**Adjusting share of Hf replaced by Nb to reach a target lattice parameter c for HfC (rock salt)**

We sought the share of Hf replaced by Nb at which the lattice parameter c of HfC (rock salt) reaches 4.45 Å, within 0.01 Å, using PBEsol calculations in VASP. Runs are available at 0, 33.3, 66.7 and 100 % and at no other settings.

The initial setting of 66.7 % results in 4.50 Å.

The value is too high. A further run at 33.3 % was needed to determine the direction of the trend, and gives 4.55 Å.

This moves away from the target. Going in the opposite direction to 100 % yields 4.45 Å.

This lies within the tolerance, and the search ends here.